Using UPET with PET-OMAD-S+D3(BJ), we calculate the volume per atom of 10 crystals that contain gallium, one at a time, looking for a value of 20.8 Å³ within 0.6 Å³. For every candidate, the mean atomic mass is already known and is given in the following table.

| candidate | mean atomic mass (u) |
|---|---|
| Al2GaSb2As (Imm2) | 74 |
| GaInSbAs (P3m1) | 95 |
| Ga5SbAs4 (Cm) | 77 |
| ScAl4GaN6 (Cm) | 26 |
| GaIn3As4 (P-43m) | 89 |
| GaCuO2 (P6_3/mmc) | 41 |
| Ga3InN4 (Pmc2_1) | 48 |
| Ga2AsP (P3m1) | 61 |
| Ga4InAs5 (I-4m2) | 77 |
| AlGaInP3 (Cm) | 51 |

For crystals that contain gallium, previous calculations suggest that the mean atomic mass and the volume per atom tend to rise together. We choose the next candidate on that basis.

For GaIn3As4, the first candidate, the calculated volume per atom is 26.0 Å³.

Too high. A lower mean atomic mass should help, so Al2GaSb2As is next, with a mean atomic mass of 74 u. It gives 26.0 Å³.

To bring the value down, we pick a crystal with a lower mean atomic mass: Ga2AsP, at 61 u. This gives 20.7 Å³.

This crystal meets the requirement, so no further candidates need to be checked.